At which biaxial strain in the (001) plane does the density of Al2In4As3P3 (Pmm2) reach 4.702 g/cm³, to within 0.007 g/cm³? Calculations with PBEsol in VASP 6.6.1 are used to find out. Only the settings -3, -2, -1 and 0 % are available for calculation.

At 0 %, the starting point, the result is 4.615 g/cm³. The value so far is too low. Since stretching a crystal usually lowers its density, the next setting to try is −2 %, which gives 4.703 g/cm³. The result falls within the tolerance, so no further runs are needed. In all, two runs were made. Between the runs, the value should equal 4.702 g/cm³ exactly at about −1.98 %, by interpolation.